TiO2 (P6_222): finding the biaxial strain in the (11-20) plane that gives the wanted minimum direct gap

At what biaxial strain in the (11-20) plane does the minimum direct gap of TiO2 (P6_222) reach 3.640 eV, within 0.007 eV? We answer this with revPBE calculations in Quantum ESPRESSO. The structures used here come from an earlier relaxation with PBEsol. Keep the available settings in mind. They are -4.5, -3, -1.5 and 0 %, and nothing in between.

The first run, at -3 %, gives 3.685 eV.

We are above the target, but one run gives no direction. The second run, at -4.5 %, gives 3.717 eV.

From the last two runs, a linear estimate puts the target at about -0.9 %. We take -1.5 %, the closest available. It gives 3.636 eV.

That is within the tolerance, so the search stops here.